Which biaxial strain in the (0001) plane gives LiMo6Se8 (R-3) a volume per atom of 19.421 Å³, allowing 0.060 Å³? The answer comes from calculations with GFN1-xTB, run in tblite. Runs can only be done at -4.5, -3, -1.5 and 0 %. Nothing in between is available.

Starting at 0 %, the calculation returns 20.583 Å³. We know that stretching a crystal usually gives it more volume. With the value so far too high, the next setting to try is -3 %. It gives 19.767 Å³. A straight line through the last two runs reaches the target at about -4.3 %. The nearest available setting is -4.5 %, which gives 19.421 Å³. This meets the tolerance, which ends the search after three runs.